### Which pressure gives ZrTi (CsCl type) the wanted Fermi velocity

Using VASP with PBE, we vary the pressure for ZrTi (CsCl type) until its Fermi velocity comes to 3.250 ×10⁵ m/s, within 0.030 ×10⁵ m/s. Only the settings 0, 5, 10 and 15 GPa can be computed, and the search is restricted to them.

We start at 0 GPa and obtain 3.032 ×10⁵ m/s. Run one was made at the edge of the available settings. Its value was too low, which leaves settings on one side only. Setting 5 GPa comes next and gives 3.248 ×10⁵ m/s. The result is close enough to 3.250 ×10⁵ m/s, and no further runs are needed.